**A search of crystals that contain silicon for a given effective hole mass**

We look for an effective hole mass of 2.1 mₑ, within 0.1 mₑ, among 12 crystals that contain silicon. Each candidate gets its own PBE calculation in VASP.

The table lists the minimum direct gap of each candidate from earlier calculations.

\begin{tabular}{lrr}
\hline
candidate & structure & minimum direct gap (eV) \\
\hline
Si4Ge5Sn & Cm & 0.5 \\
BeSiAs2 & I-42d & 1.1 \\
Si3Ge & P-4m2 & 0.7 \\
Si3GeO8 & Cmmm & 3.6 \\
Si5SnPbC5 & P3 & 1.5 \\
SiGeO4 & Pmmm & 2.6 \\
Zn4SiSnO8 & P2/m & 1.5 \\
Si3CO8 & C2/m & 3.2 \\
ZrSi3O8 & C2/m & 3.0 \\
Y12SiO20 & I23 & 3.2 \\
MgSi2GeO6 & R3 & 3.6 \\
Hf2SiGeO8 & R3m & 4.5 \\
\hline
\end{tabular}

Among crystals that contain silicon, those with a larger minimum direct gap mostly have a larger effective hole mass. We use this trend to choose the next candidate.

Zn4SiSnO8 is calculated first and gives 1.3 mₑ.

The result is below the target, so we pick a crystal with a larger minimum direct gap. This is ZrSi3O8, with 3.0 eV. It yields 1.6 mₑ.

The value falls short. A larger minimum direct gap should help, so Si3GeO8 (3.6 eV) is next. It gives 1.3 mₑ.

The result for Si3GeO8 moved away from the target, against the rule of thumb. So the minimum direct gap is not all that counts. The search continues. Since the result is too low, the next choice is Hf2SiGeO8, with a larger minimum direct gap of 4.5 eV. The calculation gives 2.1 mₑ.

The result matches the target within the tolerance. The search ends with this crystal after four runs.